At which pressure does the volume per atom of CdSnO2 (P4/nmm) come to 16.58 Å³, to within 0.04 Å³? This question is addressed through rVV10 calculations carried out in the unnamed code. Calculations can be carried out only at the following settings: 0, 0.5, 1, 1.5 and 2 GPa.

The initial run was made at 0 GPa and produced 17.04 Å³. Because pressure lowers the volume per atom, a value that is too high indicates which side of the range to pursue. The run at 0.5 GPa was chosen on that basis and yields 16.79 Å³. A straight line through the last two runs reaches the target at about 0.92 GPa. The nearest available setting is 1 GPa, which gave 16.57 Å³. This value agrees with the target of 16.58 Å³ within the tolerance, and the search ends here.

The runs described above are listed below in the order in which they were carried out.

| pressure (GPa) | volume per atom (Å³) |
|---|---|
| 0 | 17.04 |
| 0.5 | 16.79 |
| 1 | 16.57 |